# The longitudinal speed of sound of crystals that contain cobalt and the search for a match

Which of 12 crystals that contain cobalt comes to a longitudinal speed of sound of 7.751 km/s, within 0.100 km/s, is found by calculating the candidates one after another with PET-OMat-S in UPET 0.3.1.

The starting point is the volume per atom of each candidate, which earlier calculations have already supplied:

```
candidate    structure  volume per atom (Å³)
HfTiCo4Si4        Cmmm                 13.13
Co6Ag            P-3m1                 11.91
RbKCo2F6         Fm-3m                 14.32
TiCo6Si3Pb3       P3m1                 14.73
Mn2CoCuGeSn      P-6m2                 14.16
FeCoB             Ima2                  8.87
Co6PtRh4Ir          P1                 12.85
FeCo2Sn        Heusler                 13.42
CoNiPd            P3m1                 12.53
CoNi2Pd            R3m                 12.11
CoNiB2          P2_1/m                  7.91
Co2RhRu           P3m1                 12.59
```

For crystals that contain cobalt, earlier results suggest a useful rule: where the volume per atom is larger, the longitudinal speed of sound is mostly lower. This helps decide which candidate to try.

1. We start with Mn2CoCuGeSn. Its longitudinal speed of sound is 4.276 km/s.
2. Too low, so we move to a smaller volume per atom. The choice is CoNiB2, whose volume per atom is 7.91 Å³, and its result is 7.730 km/s.

With this, the target of 7.751 km/s is met within the tolerance, and the search among the crystals is over.